Which of the crystals that contain fluorine has the wanted electronic permittivity?

We have 16 crystals that contain fluorine and want one with an electronic permittivity of 5.03, within 0.07. The electronic permittivity is calculated for one candidate at a time, with r2SCAN+D4 using the unnamed plane-wave code. For each candidate, the band gap is known from earlier calculations:

```
candidate                  band gap (eV)
RbCdF3 (cubic perovskite)          3.963
RbAsF6 (R-3)                       6.687
CdF2 (fluorite)                    3.819
LiF (rock salt)                   10.399
CaF2 (fluorite)                    8.066
NaLi3F4 (Pm-3m)                    8.996
Na3LiF4 (Pm-3m)                    7.681
HgH4C3NF2 (P-1)                    2.777
NaF (rock salt)                    7.312
ZnF2 (P4_2/mnm)                    4.282
BaSrCu2S2F2 (P4mm)                 2.023
RbZnF3 (cubic perovskite)          4.679
MgF2 (P4_2/mnm)                    8.117
Cs6TeSF2 (Fm-3m)                   2.640
MgZnF4 (I4_1md)                    5.540
CaF2 (Pnnm)                        7.623
```

For crystals that contain fluorine, a larger band gap has mostly gone together with a lower electronic permittivity in earlier results. We use this to decide which candidate to try.

1. For the first candidate, LiF, the electronic permittivity is 2.00.
2. As the value falls short of the target, a crystal with a smaller band gap is chosen next. This is BaSrCu2S2F2, at 2.023 eV, and the result is 5.02.

Since the result lies within the tolerance of the target, this is the crystal we were searching for.